## Step by step: screening crystals that contain tin for their elastic constant C12

Which of 9 crystals that contain tin has an elastic constant C12 of 35.6 GPa, within 0.6 GPa? We calculate the elastic constant C12 with PET-MAD-S 1.6+D3(BJ) in UPET, one candidate at a time. From earlier calculations, we already know the formation energy of each candidate. They are listed here.

```
candidate,structure,formation energy (eV/atom)
TiSnSe3S,P3m1,-0.90
SnSeS,P3m1,-0.50
ZnSnPbSe4,I-4,-0.48
ZrSn3Se8,P-3m1,-0.69
ZrSn3S8,P-3m1,-0.89
Si6SnC7,R3m,-0.12
SiSnSe3S,P3m1,-0.40
GeSnSe2S2,P3m1,-0.36
ZrSn4Se2S8,P3m1,-0.82
```

A useful pattern from earlier results: among crystals that contain tin, a higher formation energy mostly comes with a higher elastic constant C12. We will use this as a guide.

1. Our first calculation is for GeSnSe2S2, with a result of 50.0 GPa.
2. The result is above the target. Following the rule of thumb, we move to a lower formation energy and choose SnSeS (-0.50 eV/atom), which gives 41.9 GPa.
3. If the formation energy and the result were linked by a straight line, the target would sit at about -0.61 eV/atom. We choose ZrSn3Se8, whose formation energy of -0.69 eV/atom is closest, and get 35.5 GPa.

This crystal matches the target closely enough, and the search is complete.